Which biaxial strain in the plane normal to [111] puts the energy above the undeformed crystal of Rh (fcc) at 4 meV/atom, within 1 meV/atom? Calculations with r2SCAN in the unnamed plane-wave code settle it. Runs are only available at -2.5, -1.67, -1.25, -0.83 and -0.42 %.

At -1.67 % the result is 15 meV/atom. So far the result is too high. Because the energy rises as the crystal is deformed further, the setting moves to -0.83 %, which gives 4 meV/atom. This is within the tolerance, and the search is done.